## Tuning the lattice parameter b of Pb6SeS5 (C2/m) by pressure

At what pressure does Pb6SeS5 (C2/m) have a lattice parameter b of 4.20 Å, within 0.01 Å? Calculations with PBEsol in VASP answer this. The data cover the settings 0, 1, 2 and 4 GPa and no others.

Starting at 1 GPa yields 4.18 Å. At this point the value is too low. From physics, pressure usually shortens the lattice parameters, so 0 GPa comes next, with a result of 4.20 Å. With that, the result lies within the tolerance, and the search stops after two runs.